# Finding the biaxial strain in the (11-20) plane that gives InCuAu2Sn (P3m1) a set mean nearest-neighbour distance

Target: a mean nearest-neighbour distance of 2.721 Å for InCuAu2Sn (P3m1), within 0.003 Å. Calculations with PBE in VASP search over biaxial strain in the (11-20) plane. Only the settings -4.5, -3, -1.5 and 0 % are available for runs.

At 0 %, the result is 2.760 Å. So far the result is too high, and stretching a crystal usually moves its atoms apart. The search therefore moves to -1.5 %: 2.744 Å. The last two runs, joined by a straight line, point to about -3.7 %. -3 % is the closest available and gives 2.722 Å. The result lies within tolerance, and the search is complete after three runs.